**Finding the strain along [110] under uniaxial stress that gives Pt6PbSb (P4/mmm) a wanted uniaxial stress**

Using PBE in VASP 6.6.1, the uniaxial stress of Pt6PbSb (P4/mmm) is calculated at several values of the strain along [110] under uniaxial stress until it comes to -1.53 GPa, within 0.10 GPa. The calculations are limited to -1.5, -0.75, +0.75 and +1.5 %, and no other settings are possible.

We start at +1.5 % and obtain 0.70 GPa.

So far the result is too high. From physics we know that more stretching needs more tensile stress. Following that, the next run is at +0.75 %, which gives 0.49 GPa.

The value came closer but is still short of the target, so we continue to -1.5 % and get -1.59 GPa.

That is close enough to the target -1.53 GPa, and the search ends after three runs.